This search looks for the pressure that brings the mean nearest-neighbour distance of AlCo (CsCl type) to 2.399 Å (tolerance 0.004 Å). Calculations use PBE in GPAW 26.7.0. The available settings are limited to 0, 5, 10, 15 and 20 GPa, and the answer must be sought among these.

Starting point 0 GPa, result 2.474 Å. With the value too high and knowing that pressure usually brings the atoms closer together, we step over to 10 GPa. That run gives 2.434 Å. From a straight line through the two latest results, the target should be near 18.8 GPa. At 20 GPa, the closest option, the result is 2.400 Å. That is within the tolerance, so the search stops here after three runs.